The share of In replaced by Au at which the gap between filled and empty levels of InSe (R3m) reaches 0.493 eV within 0.060 eV is sought. It is determined by HSE06 calculations with VASP. Structures relaxed beforehand with r2SCAN+rVV10 were used. Only 0, 7.14, 12.5 and 25 % are supported as settings for new runs.

The calculation at 7.14 % yields 0.742 eV. This is too high, and the direction is not yet known, so a second run is made at 25 %. It gives 0.000 eV. A straight line through the last two runs reaches the target at about 13.1 %. The nearest available setting is 12.5 %, which gives 0.485 eV. This result lies within the tolerance of the target value, so no further runs were made.